Goal: the strain along [110] under uniaxial stress that brings the transverse strain of InP (zinc blende) to 0.629 %, within 0.070 %. Each run is a calculation with TPSS in VASP. The calculations can be set up at -2.4, -1.2, +1.2 and +2.4 %, and at no other settings.

I start at +2.4 %, which gives −0.716 %.
So far the result is too low. It is known that a crystal that is stretched in one direction usually shrinks across it. That points to −1.2 % as the next setting, and it gives 0.275 %.
From the last two runs, a linear estimate gives −2.5 %. The closest setting available is −2.4 %, and it gives 0.600 %.
This lies within the tolerance of the target, so the search ends here.